Target: a volume per atom of 19.71 Å³, with a tolerance of 0.50 Å³, from a pool of 10 crystals of three elements. We calculate candidates one by one with PBEsol in GPAW 26.7.0.

For all candidates the mean atomic mass is known in advance:

```
candidate  structure  mean atomic mass (u)
In5AuSe8       F-43m                   100
Ag2Ge2O3        R-3m                    58
MnAg2Si      Heusler                    75
Al5Cu4Ag3       Cmm2                    59
FeNiTe2        P-3m1                    92
TaMnB4           R3m                    47
GaAlSb2         C222                    85
LaSc2F9         Cmmm                    33
NbBC2           P3m1                    32
Sc2AlP3        P-6m2                    35
```

Earlier results for crystals of three elements show that those with a higher mean atomic mass mostly have a larger volume per atom. We use this to choose the next candidate. The first calculation, for TaMnB4, gives a volume per atom of 8.67 Å³. Below the target, so a higher mean atomic mass is next: In5AuSe8 with 100 u. Result: 25.91 Å³. Fit a straight line to the last two results and the target falls at a mean atomic mass of roughly 81 u. We take GaAlSb2, with 85 u, and get 22.79 Å³. Drawing a line through the last two points, the target sits near a mean atomic mass of 70 u. MnAg2Si comes closest with 75 u and gives 15.47 Å³. So here is where the search ends. Going by the results so far and the rule we searched with, the crystal we want should have a mean atomic mass between 75 u and 85 u. None of the untried candidates falls in that window. The closest we got was GaAlSb2, at 22.79 Å³.